Aim: find the biaxial strain in the (001) plane at which Ba2SnO4 (I4/mmm) has a band gap of 5.066 eV, within 0.010 eV. Method: PBE0@PBE, run in GPAW 26.7.0. The structures used here were relaxed in advance at the PBE level. Runs are possible only at -3.6, -2.4, -1.2 and 0 %.

Starting at 0 %, the value comes out at 4.787 eV.

-2.4 % comes next and gives 4.987 eV. The opening run, made at the end of the range, came out too low, which left only one direction to search.

A straight line through the last two runs reaches the target at about -3.3 %. The nearest available setting, -3.6 %, gives 5.069 eV.

The result is within the tolerance. The search is complete after three runs.